### Selecting from crystals of space group Cmc2_1 that contain oxygen by density

This search asks which of 12 crystals of space group Cmc2_1 that contain oxygen has a density of 6.319 g/cm³, within 0.100 g/cm³. We calculate the density with MACE-MPA-0+D3(BJ) in MACE 0.3.16, one candidate at a time. The mean atomic mass is available in advance for every candidate and appears in the table below.

```
candidate  mean atomic mass (u)
Zn2CdO3                   48.53
TaBiO4                    75.65
GeSb2O5                   49.52
ScHO2                     19.49
HfSiO4                    45.10
MgZnCdO3                  41.68
AlHO2                     15.00
Ge2N2O                    37.85
Li2GeO3                   22.42
Y3GaO6                    43.24
MgZn2O3                   33.84
H2O                        6.00
```

Among crystals of space group Cmc2_1 that contain oxygen, a higher mean atomic mass mostly goes with a higher density, according to earlier results. The search uses this to pick candidates.

The first candidate is ScHO2, with a density of 3.100 g/cm³. Too low, so we choose GeSb2O5, whose mean atomic mass is higher at 49.52 u. Its result is 5.690 g/cm³. The result falls short of the target. We pick TaBiO4, with a higher mean atomic mass of 75.65 u, and obtain 9.024 g/cm³. After three runs, the search stops with no crystal found. The results and the search rule place the mean atomic mass of the wanted crystal between 49.52 u and 75.65 u. No untried candidate lies in this interval. The nearest value comes from GeSb2O5, with 5.690 g/cm³.